Our target is a density of 8.893 g/cm³ for MnFe2Ge (R-3m), with a tolerance of 0.030 g/cm³. The quantity to vary is the biaxial strain in the (0001) plane. Calculations are done with SevenNet-0 in SevenNet. Only the settings -3, -1.5, 0, +1.5 and +3 % are available for the calculations.

Start with a run at -1.5 %. This gives 8.730 g/cm³. Physics helps here: stretching a crystal usually lowers its density. The current value is too low. So we move to -3 %. Its result is 8.877 g/cm³. This is within the tolerance. The search ends here.